On the pressure required for a prescribed density of Na3Sb (P6_3/mmc)

We determine the pressure at which the density of Na3Sb (P6_3/mmc) reaches 3.28 g/cm³ to within 0.03 g/cm³, using PET-OMAD-S calculations performed with UPET. The set of settings at which runs were possible comprises 0, 2, 4, 6 and 8 GPa and no others.

At 0 GPa, the first result is 2.74 g/cm³. The value obtained so far is too low. Since pressure raises the density, the next run used 4 GPa, which gave 3.18 g/cm³. The result approached the target without attaining it, and the next setting, 8 GPa, lies further on. It returns 3.50 g/cm³. A linear estimate based on the last two runs places the target near 5.2 GPa. The closest available setting is 6 GPa, which yields 3.35 g/cm³. The search concludes without a suitable setting. Between the neighbouring settings 4 GPa and 6 GPa the result passes through the target of 3.28 g/cm³, yet neither value is within the tolerance. Of the two, 6 GPa comes closest, with 3.35 g/cm³, and a linear estimate places the target at roughly 5.2 GPa.